The question here is at which pressure the density of Ga2AsP (R3m) comes to 4.832 g/cm³, to within 0.006 g/cm³. Calculations with PBEsol in VASP are used to find it. Only the following settings can be computed: 0, 0.5, 1, 1.5 and 2 GPa.

Our starting point is 0 GPa. There the result is 4.772 g/cm³. The result is too low. Physics helps with the next choice here: pressure raises the density. Following this, we move to 1 GPa, which gives 4.834 g/cm³. That lies close enough to the target of 4.832 g/cm³, and the search is complete after two runs.